A worked example: strain along [001] under uniaxial stress and the volume per atom of Ca3Al2N4 (C2/c)

Here we search for one setting. What strain along [001] under uniaxial stress brings the volume per atom of Ca3Al2N4 (C2/c) to 13.428 Å³? We accept any result within 0.010 Å³. The runs use UPET with PET-OMat-S. The answer must come from the settings we can actually run. Those are -2, -1, 0, +1 and +2 %, and only those.

Our starting point is 0 %. There the value is 13.556 Å³. So far the value is too high. Since stretching a crystal usually gives it more volume, the search moves to -2 %. That run gives 13.423 Å³. That meets the target of 13.428 Å³. The answer is -2 %, with 13.423 Å³. It took two runs. For the exact target of 13.428 Å³, interpolation between the runs gives about -1.92 %.